Screening crystals of space group R-3 for a target minimum direct gap

The aim was to identify, among 11 crystals of space group R-3, a crystal whose minimum direct gap is 4.86 eV to within 0.20 eV, with each candidate calculated in turn by r2SCAN in VASP. The geometries were taken from earlier relaxations performed with PBEsol.

For every candidate, the mean atomic mass was available beforehand and is given below.

```
candidate  mean atomic mass (u)
AgSbO3                    55.53
BaBiO3                    78.86
Li8SnO6                   18.01
TiMnO3                    30.16
CaZnC2O6                  22.55
MgGeO3                    28.99
MgSiO3                    20.08
BaNi2P2O8                 34.20
In6MoO12                  51.41
MgSnO3                    38.20
Al3GaSe6                  62.45
```

In earlier results for crystals of space group R-3, crystals with a higher mean atomic mass mostly had a smaller minimum direct gap, which guides the selection here.

The search starts with Al3GaSe6, which yields a minimum direct gap of 0.69 eV. Since the result falls short of the target, we moved to a lower mean atomic mass and calculated CaZnC2O6 (22.55 u), obtaining 5.64 eV. On a linear estimate, the target should be met at a mean atomic mass near 28.84 u. MgGeO3, with a mean atomic mass of 28.99 u, is the nearest of the remaining crystals and gives 4.81 eV. The search therefore ends with this crystal, which is the one that was sought.